Which of the crystals that contain cadmium has the wanted effective electron mass

Among 10 crystals that contain cadmium, we look for one whose effective electron mass is 0.43 mₑ, allowing 0.01 mₑ. Each candidate's effective electron mass is calculated in turn using PBEsol+D3 in SIESTA 5.4.2. Each candidate has already had its minimum direct gap calculated, and these earlier results are summarised below.

```
candidate  structure  minimum direct gap (eV)
MgCdCl4         C2/m                      4.1
Mg2ZnCdO4         Pm                      1.4
CdPbI4          P3m1                      2.3
Cd5Te4Se         I-4                      0.8
MgCd2Se3        P3m1                      1.2
MgCd2S3         P3m1                      1.7
Cd4Te3S         Pmm2                      0.6
MgCd2Te3        P3m1                      1.3
Cd3Te2S        I-4m2                      0.7
Li2CdSnS4      I-42m                      1.9
```

For crystals that contain cadmium, earlier results indicate that the minimum direct gap and the effective electron mass mostly rise together, with a larger minimum direct gap going with a larger effective electron mass. We let this guide the search.

The search starts with Cd3Te2S, for which the result is 0.07 mₑ.

As this falls short, the next choice is CdPbI4, whose minimum direct gap of 2.3 eV is larger, and its result is 0.43 mₑ.

The search is thus finished after two runs, since this crystal is the one we set out to find.